# Searching among crystals that contain silver for a crystal with a chosen Young's modulus

Calculations at the PBEsol level in VASP 6.6.1 are used here to find, one by one, which of 12 crystals that contain silver has a Young's modulus of 152 GPa, within 6 GPa. From earlier calculations, formation energy is already known for each candidate:

| candidate | formation energy (eV/atom) |
|---|---|
| Ag2F (CdI2 type) | −0.68 |
| GdAg (CsCl type) | −0.30 |
| Y3Zn2Ag (P4/mmm) | −0.36 |
| ZnAgPt2 (Pmmm) | −0.24 |
| AlGaAg2Te4 (I-4) | −0.26 |
| Tl2CuAgTe4 (I-4) | −0.07 |
| AgMo (P2_1/m) | 0.38 |
| Co2AgMo (P4/mmm) | 0.41 |
| CuAg (WC type) | 0.13 |
| NiAg (P4/mmm) | 0.28 |
| KAg2Cl3 (Immm) | −0.91 |
| Co2Ag (I4/mmm) | 0.27 |

Earlier results for crystals that contain silver show that those with a higher formation energy mostly have a higher Young's modulus. This guides the choice among the candidates. The search begins with CuAg, which gives 114 GPa. The value lies below the target. A candidate with a higher formation energy is needed. AgMo, at 0.38 eV/atom, gives 179 GPa. From the last two results, a straight line points to a formation energy of about 0.28 eV/atom. Closest to that is NiAg, with 0.28 eV/atom, which gives 145 GPa. After three runs, the search has not found the wanted crystal. The results so far, together with the rule that guided the search, place its formation energy between 0.28 eV/atom and 0.38 eV/atom, yet none of the untried candidates falls in that range. The closest result came from NiAg, with 145 GPa.